Which of 8 crystals that contain rubidium has a density of 5.94 g/cm³, within 0.10 g/cm³? To find out, I calculated the density with PBE in VASP for one candidate after another.

Here are the candidates with their mean atomic mass, which I had before the search.

| candidate | structure | mean atomic mass (u) |
|---|---|---|
| Rb2NaBiCl6 | P4/mmm | 62 |
| RbK3Ni2O4 | Amm2 | 38 |
| Cs2RbF3 | I4/mmm | 68 |
| CsRbLu2Se4 | C2/m | 111 |
| RbNbO3 | cubic perovskite | 45 |
| RbNaH2 | P4/mmm | 28 |
| Rb3AgO2 | R-3c | 66 |
| RbInSiO4 | P6_3 | 42 |

In my earlier results for crystals that contain rubidium, those with a higher mean atomic mass mostly also have a higher density. I used this to guide the choice, but only within crystals that contain rubidium.

1. For the first candidate, Cs2RbF3, I obtained 4.17 g/cm³.
2. The value lies below the target, so I went on to CsRbLu2Se4, whose mean atomic mass is higher (111 u). It gave 5.93 g/cm³.

Since this result is within the tolerance, I stopped here. This is the crystal the search was for.